# A search among crystals of space group P3m1 for a target lattice parameter a

Calculations with r2SCAN+D4 in the unnamed plane-wave code are used to find, among 10 crystals of space group P3m1, a crystal with a lattice parameter a of 3.304 Å, within 0.050 Å. The candidates are treated one at a time.

The mean atomic mass of each candidate is already known and is listed in the following table.

| candidate | mean atomic mass (u) |
|---|---|
| GaInSeS | 74 |
| AlGa2AsP2 | 51 |
| GaIn2As3 | 87 |
| MgCd5Te4Se2 | 105 |
| AlSb2AsP2 | 68 |
| Cd5HgTe4Se2 | 119 |
| MgZn4CdSe6 | 73 |
| Al2GaBiAs2 | 80 |
| Zn3In2S6 | 56 |
| GaCuO2 | 41 |

The choice of candidates draws on earlier results for crystals of space group P3m1, which indicate that a higher mean atomic mass mostly goes together with a larger lattice parameter a.

The calculation for Al2GaBiAs2, taken first, gives 4.151 Å. The result is above the target, which points to a crystal with a lower mean atomic mass. For GaCuO2, with a mean atomic mass of 41 u, the value obtained is 3.151 Å. A linear estimate from the last two results puts the target near a mean atomic mass of 47 u. The closest remaining candidate is AlGa2AsP2 (51 u), which yields 3.898 Å. After three runs, the search ends without a match. The results so far, read together with the rule that guided the search, place the wanted crystal at a mean atomic mass between 41 u and 51 u. However, none of the remaining candidates falls within this interval. The closest result was that of GaCuO2, at 3.151 Å, against a target of 3.304 Å.